Selecting from sheets that contain gallium by ionisation energy

We searched 10 sheets that contain gallium for an ionisation energy of 7.98 eV within 0.10 eV, calculating one candidate at a time with LDA in GPAW 26.7.0. These calculations use structures relaxed with PBE+D3(BJ).

Below are the band gaps of the candidates, as found in earlier calculations.

| candidate | form | band gap (eV) |
|---|---|---|
| GaS | 4 layers | 1.59 |
| LiGaCl4 | 2 layers | 3.04 |
| GaAgBr4 | single layer | 1.28 |
| GaSe | turned 180°, Se over Ga | 1.36 |
| AlGaCl6 | single layer | 3.74 |
| GaInSeS | turned 180°, Se over Ga | 0.96 |
| Li3AlGa2S6 | 2 layers | 2.13 |
| Ga5InTe6 | 2 layers | 1.15 |
| AlGaIn2Se6 | single layer | 1.04 |
| GaTe | single layer | 1.46 |

Earlier results for sheets that contain gallium show that those with a larger band gap mostly have a higher ionisation energy, which guides the choice.

Starting with GaAgBr4, the ionisation energy comes out as 6.25 eV.

Since the value is too low, we pick LiGaCl4 with its larger band gap (3.04 eV) and obtain 7.94 eV.

The target, 7.98 eV, is met within tolerance, so the search ends with this crystal after two runs.